Calculations with MACE-MPA-0+D3(BJ) in MACE were used to find the share of Se replaced by P that brought the lattice parameter a of MgZnSe2 (R3m) to 4.1037 Å, within 0.0005 Å. Only the settings 0, 7.14, 12.5 and 25 % were available for runs.

A first calculation at 7.14 % gave 4.1026 Å.

Since the value was too low and one run gave no direction, the next run was placed at 12.5 %. Result: 4.0974 Å.

The change went away from the target. Reversed to 0 %, which gave 4.1039 Å.

The search ended here, since the result was inside the tolerance. Total: three runs.